# Tuning the mean nearest-neighbour distance of Ta (bcc) by means of the pressure

At what pressure does the mean nearest-neighbour distance of Ta (bcc) reach 2.848 Å, to within 0.001 Å? This is answered with a series of optB88-vdW calculations in VASP. Runs are possible at 0, 1.5, 3 and 4.5 GPa and at no other setting.

We start at 0 GPa, which gives 2.869 Å. At this point the result is too high. It is known that pressure usually brings the atoms closer together, so the search moves to 1.5 GPa, obtaining 2.862 Å. A straight line through the last two runs reaches the target at about 4.5 GPa. The nearest available setting is 4.5 GPa, which gives 2.849 Å. That is within the tolerance of the target value, and no further runs are needed.